Using LDA in CP2K 2026.2, we look for the pressure that brings the density of GaBAsN (P3m1) to 5.20 g/cm³, with a tolerance of 0.01 g/cm³. The available settings are limited to 0, 0.5, 1 and 1.5 GPa.

The first run, at 0 GPa, gives 5.13 g/cm³.

Our current value is too low, and pressure raises the density. The search therefore moves to 1 GPa, which gives 5.27 g/cm³.

The last two runs, joined by a straight line, put the target at roughly 0.50 GPa. At 0.5 GPa, the closest setting to that, the result is 5.20 g/cm³.

The result falls within the tolerance, so the search is finished after three runs.